How I picked one of the crystals that contain phosphorus for its maximum zone-centre phonon frequency without LO shift

I wanted to find, among 13 crystals that contain phosphorus, one with a maximum zone-centre phonon frequency without LO shift of 393.9 cm⁻¹ give or take 20.0 cm⁻¹. Each candidate was calculated in turn with PBEsol in Quantum ESPRESSO. From earlier calculations I already had the mean nearest-neighbour distance of each candidate:

| candidate | mean nearest-neighbour distance (Å) |
|---|---|
| Al3As2P (Imm2) | 2.400 |
| AlGeP (P3m1) | 2.376 |
| Al2InP3 (I-4m2) | 2.400 |
| LiCdP (half-Heusler) | 2.617 |
| AlGa2InP4 (P-4m2) | 2.387 |
| InBPN (Pmc2_1) | 1.840 |
| BaCdPF (P4/nmm) | 2.653 |
| GaInSbP (Pmm2) | 2.517 |
| B2SbP (R3m) | 2.026 |
| ZrCoP (half-Heusler) | 2.442 |
| Al4P3N (Amm2) | 2.143 |
| B2PN (I-42d) | 1.705 |
| AlIn3P4 (P-43m) | 2.443 |

In earlier results for crystals that contain phosphorus, the ones with a larger mean nearest-neighbour distance mostly had a lower maximum zone-centre phonon frequency without LO shift, which is what I used here.

1. First I calculated InBPN and got 894.1 cm⁻¹.
2. This is too high, so a crystal with a larger mean nearest-neighbour distance is next: AlIn3P4, with 2.443 Å. It gives 393.3 cm⁻¹.

This crystal is the one I was searching for.